The question here is which of 10 crystals of three elements has a band gap of 1.5 eV, within 0.1 eV. The band gap is calculated one candidate at a time with LDA (VWN) in FLEUR. The crystal structures used here had been relaxed beforehand with a different method, PBEsol. The following table gives the mean atomic mass of all candidates, which is known beforehand.

```json
[
  {"candidate": "HfGeO4 (Cmmm)", "mean atomic mass (u)": 53},
  {"candidate": "Sc3PbB (Pm-3m)", "mean atomic mass (u)": 71},
  {"candidate": "ZrHfO4 (Cmmm)", "mean atomic mass (u)": 56},
  {"candidate": "Zn2CdS3 (I-4m2)", "mean atomic mass (u)": 57},
  {"candidate": "TiRu6Mo (P-6m2)", "mean atomic mass (u)": 94},
  {"candidate": "ZrNi2Si2 (I4/mmm)", "mean atomic mass (u)": 53},
  {"candidate": "Cd2AsH (P4/mmm)", "mean atomic mass (u)": 75},
  {"candidate": "YRu2Si2 (I4/mmm)", "mean atomic mass (u)": 69},
  {"candidate": "GaInO3 (R3c)", "mean atomic mass (u)": 47},
  {"candidate": "Li5BrCl4 (I4/mmm)", "mean atomic mass (u)": 26}
]
```

For crystals of three elements, previous calculations suggest that a higher mean atomic mass usually goes together with a smaller value of the band gap. The search made use of this trend.

The first calculation is for Sc3PbB and gives 0.0 eV.

This is too low, so the next candidate has a lower mean atomic mass: ZrHfO4, with 56 u. It gives 3.6 eV.

A linear estimate points to a mean atomic mass of about 65 u. Among the remaining crystals, YRu2Si2 is closest (69 u). For it, 0.0 eV is found.

The last two results give a straight line. The target lies at a mean atomic mass of about 64 u. Of the candidates left, Zn2CdS3 is closest (57 u). It gives 1.4 eV.

This is within the tolerance of the target, so this crystal is the one that was looked for.